The aim here is to find the biaxial strain in the (001) plane at which CdTe (zinc blende) has a mean nearest-neighbour distance of 2.8444 Å, within 0.0010 Å. The calculations use r2SCAN in VASP 6.6.1. The available runs cover 0, +1.2, +2.4 and +3.6 %, and nothing in between or beyond.

A first calculation at 0 % comes out at 2.8397 Å. So far the result is too low. We know that stretching a crystal usually moves its atoms apart, so the search moves to +2.4 %. That run gives 2.8548 Å. Going by a straight line through the last two runs, the target should be at about +0.7 %. Running at the nearest setting, +1.2 %, gives 2.8472 Å. Between the neighbouring settings 0 % and +1.2 % the result passes the target of 2.8444 Å, but both miss it by more than the tolerance. So no setting fits. The closest one is +1.2 %, with 2.8472 Å, and a straight line between the two results crosses the target at about +0.8 %.